**Screening crystals of space group I-4m2 for a target bulk modulus**

The search covers 13 crystals of space group I-4m2, with the goal of a bulk modulus of 195.89 GPa within 6.00 GPa. One candidate at a time is calculated with PBE, run in VASP 6.6.1. The table below gives the mean nearest-neighbour distance of each candidate, taken from earlier calculations.

```json
[
  {"candidate": "Ga2In3P5", "mean nearest-neighbour distance (Å)": 2.489},
  {"candidate": "Al2GaAs2P", "mean nearest-neighbour distance (Å)": 2.440},
  {"candidate": "Ga2TlP3", "mean nearest-neighbour distance (Å)": 2.436},
  {"candidate": "HfTiSiGeO8", "mean nearest-neighbour distance (Å)": 1.758},
  {"candidate": "LuTaO4", "mean nearest-neighbour distance (Å)": 2.019},
  {"candidate": "Mg5Se3S2", "mean nearest-neighbour distance (Å)": 2.524},
  {"candidate": "In2TlP3", "mean nearest-neighbour distance (Å)": 2.593},
  {"candidate": "SiGeO4", "mean nearest-neighbour distance (Å)": 1.809},
  {"candidate": "In5Sb4As", "mean nearest-neighbour distance (Å)": 2.825},
  {"candidate": "AlIn2SbAs2", "mean nearest-neighbour distance (Å)": 2.635},
  {"candidate": "AlGa2SbAs2", "mean nearest-neighbour distance (Å)": 2.533},
  {"candidate": "Zn5Te3Se2", "mean nearest-neighbour distance (Å)": 2.578},
  {"candidate": "Al2TlP3", "mean nearest-neighbour distance (Å)": 2.430}
]
```

In earlier results for crystals of space group I-4m2, candidates with a larger mean nearest-neighbour distance have mostly had a lower bulk modulus. This is used here to narrow the choice. The first candidate is Al2TlP3, and its bulk modulus comes out as 69.68 GPa. To raise the value toward the target, we move to a smaller mean nearest-neighbour distance with HfTiSiGeO8, whose mean nearest-neighbour distance is 1.758 Å. Its result is 209.05 GPa. A straight line through the last two results puts the target at a mean nearest-neighbour distance of about 1.821 Å. Of the candidates left, SiGeO4 (1.809 Å) comes nearest, and it gave 194.98 GPa. This crystal meets the requirement, and the search is complete after three runs.